### Locating the wanted substitution energy among platinum-doped crystals

Goal: a substitution energy of -1.36 eV, within 0.20 eV, among 17 platinum-doped crystals. One candidate per run, calculated with PBEsol in the unnamed plane-wave code.

The distance to the site's neighbours of every candidate is known from earlier calculations and is listed below.

\begin{tabular}{lrrr}
\hline
candidate & crystal structure & defect & mean distance to neighbours (Å) \\
\hline
CaAl8Au4Si & P4mm & Pt-doped, cell of 28 atoms & 2.4845 \\
LiFeP & P4/nmm & Pt-doped, cell of 24 atoms & 2.3412 \\
TiSi & Pnma & Pt-doped, cell of 32 atoms & 2.5977 \\
IrSn2 & fluorite & Pt-doped, cell of 24 atoms & 2.7863 \\
TiCo2 & cubic Laves & Pt-doped, cell of 24 atoms & 2.4238 \\
CaZnNiP2 & I-4m2 & Pt-doped, cell of 25 atoms & 2.5112 \\
Ti2Pd & I4/mmm & Pt-doped, cell of 27 atoms & 2.7072 \\
ZnO & wurtzite & Pt-doped, cell of 36 atoms & 2.1553 \\
LaIrSi3 & I4mm & Pt-doped, cell of 25 atoms & 2.4183 \\
Ni2Si3 & P6\_3/mmc & Pt-doped, cell of 30 atoms & 2.4717 \\
Rh3Si2 & P-3m1 & Pt-doped, cell of 30 atoms & 2.6743 \\
InNi3 & Cu3Au type & Pt-doped, cell of 32 atoms & 2.6622 \\
Ta3Au & Pm-3n & Pt-doped, cell of 32 atoms & 2.8723 \\
VIr3 & Cu3Au type & Pt-doped, cell of 32 atoms & 2.7008 \\
Ni3C & R-3c & Pt-doped, cell of 32 atoms & 1.9948 \\
AlRu & CsCl type & Pt-doped, cell of 32 atoms & 2.5976 \\
NbN & WC type & Pt-doped, cell of 36 atoms & 2.3923 \\
\hline
\end{tabular}

Earlier results for platinum-doped crystals indicate that those with a larger distance to the site's neighbours mostly have a lower substitution energy, and the search uses this.

First, Pt-doped ZnO is calculated. Its substitution energy is 5.36 eV. Too high. A candidate with a larger distance to the site's neighbours is next, Pt-doped IrSn2 (2.7863 Å), which gives -0.75 eV. From a straight line through the last two runs, the target lies near a distance to the site's neighbours of 2.8493 Å. Pt-doped Ta3Au (2.8723 Å) is nearest among the rest and gives -1.42 eV. The search stops here, since this crystal matches -1.36 eV.